The target is a strain normal to the plane of -2.08 % for Hf2AlW2C3 (P-3m1), within 0.20 %. I varied the biaxial strain in the (0001) plane and calculated each setting with r2SCAN in VASP. The runs are limited to -3, -1.5, +1.5 and +3 %.

At -1.5 %, the first result is 0.98 %. The current value is too high. The relevant fact here is that a crystal that is stretched in a plane usually gets thinner across it. Following it, the next setting is +1.5 %. That run gives -1.00 %.

From the last two runs, a linear estimate gives about +3.1 %. The closest available choice is +3 %. The result there is -2.01 %. That is within the tolerance, so the search stops here.